Question for this entry: which of the 10 crystals with the Heusler structure reaches a Debye temperature of 309.3 K (within 9.0 K)? Each candidate gets its own PBE calculation in Quantum ESPRESSO 7.5.

I list the known mean atomic mass of every candidate here:

```
candidate,mean atomic mass (u)
LiIn2Ir,107.2
TiMnCo2,55.2
TiNbRu2,85.7
Y2ZnCu,76.7
LiIn2Ru,84.4
Sc2CuAg,65.3
Ta2VOs,150.8
TiBeCo2,43.7
Ta2OsW,184.0
Al2NiRu,53.4
```

Earlier results for crystals with the Heusler structure show that those with a higher mean atomic mass mostly have a lower Debye temperature. I use this to choose the next candidate.

1. Candidate 1 is LiIn2Ru. Result: 291.5 K.
2. The result is below the target, so I picked Y2ZnCu, with a lower mean atomic mass of 76.7 u. Result: 278.7 K.
3. I expected Y2ZnCu to come closer, but it moved away. The mean atomic mass does not tell the whole story. To bring the value up I chose Sc2CuAg, whose mean atomic mass of 65.3 u is lower. Its result is 304.0 K.

This is within tolerance, so the search ends here after three runs.